For NbS2 (P6_3/mmc), we look for the pressure at which the change in volume per atom comes to -9.17 %, allowing 0.30 % either way. We use rev-vdW-DF2 in Quantum ESPRESSO 7.5 for each calculation. We can only run the calculations at the following settings: 2, 4, 6 and 8 GPa. Values in between are not available.

We start at 2 GPa and get -4.12 %.

Here is what we know so far: the first run used the end of the range, and its value is too high. The remaining settings all lie on one side of it. Trying 6 GPa next, we get -9.22 %.

This falls within the tolerance, so the search is finished.